### Dependence of the density of ScGa2InO6 (R3) on biaxial strain in the (0001) plane

The biaxial strain in the (0001) plane at which the density of ScGa2InO6 (R3) reaches 6.069 g/cm³, within 0.010 g/cm³, is sought by calculations with PBEsol in VASP 6.6.1. Only the settings -3, -2, -1 and 0 % are available for runs.

At 0 %, a value of 6.008 g/cm³ is obtained in the first run. Because stretching a crystal usually lowers its density, and the value so far is too low, the search was moved to -1 %. A value of 6.076 g/cm³ was found.

The target of 6.069 g/cm³ is thereby met within the tolerance. No further runs are needed. Exactly 6.069 g/cm³ is estimated, by interpolation, to be reached at about -0.90 %.